We look for the biaxial strain in the (0001) plane at which GeSn (P3m1) has an in-plane stress of 1.0 GPa. A difference of 0.2 GPa is allowed. The runs use r2SCAN in VASP 6.6.1. We can only run the calculation at -2, -1, +1 and +2 %. No other settings are available.

We start at +2 %. The result is 2.2 GPa. The last run gives a value that is too high. The next setting follows from the fact that more stretching needs more tensile stress. It is -1 %, and it gives -1.3 GPa. The linear estimate from the last two runs is about +1.0 %. The closest setting we can use is +1 %. There the result is 1.1 GPa. It is within the tolerance. So three runs were enough to reach the target.